We sought, among 11 crystals that contain titanium, a crystal with a shear modulus of 47 GPa, within 3 GPa. The shear modulus was calculated for one candidate at a time with PET-OMat-S in UPET 0.3.1.

The table below gives the formation energy of each candidate, taken from earlier calculations.

| candidate | structure | formation energy (eV/atom) |
|---|---|---|
| TiWSi2Ge2 | F222 | -0.273 |
| TiTa5C6 | P-3m1 | -0.699 |
| TiTaAl2Co4 | P4/mmm | -0.460 |
| TiVC | P3m1 | -0.569 |
| TiNb | Cmmm | 0.039 |
| TiTaC | P3m1 | -0.637 |
| Ti3NbC4 | P-43m | -0.169 |
| Ti4CrFe2Ni | R3m | -0.296 |
| Ti3NbSi4Ge4 | C2 | -0.469 |
| ZrTiN | Pmn2_1 | -1.278 |
| Ti3PtSi4 | Pm | -0.592 |

Among crystals that contain titanium, a higher formation energy has in earlier results mostly gone with a lower shear modulus. The selection of candidates was guided accordingly.

The first calculation, for TiWSi2Ge2, yields a shear modulus of 113 GPa. As the result exceeds the target, we turned to TiNb, whose formation energy is higher (0.039 eV/atom). The calculated value is 25 GPa. From the last two results, a linear estimate gives a formation energy of approximately -0.039 eV/atom. Among the candidates not yet calculated, Ti3NbC4 (-0.169 eV/atom) is nearest, and its value is 52 GPa. Although the rule guiding the search, combined with the results of three runs, indicates that the desired crystal should have a formation energy of between -0.169 eV/atom and 0.039 eV/atom, none of the candidates still to be tried lies in that range, and the search therefore ends here. The value closest to the target of 47 GPa was 52 GPa, for Ti3NbC4.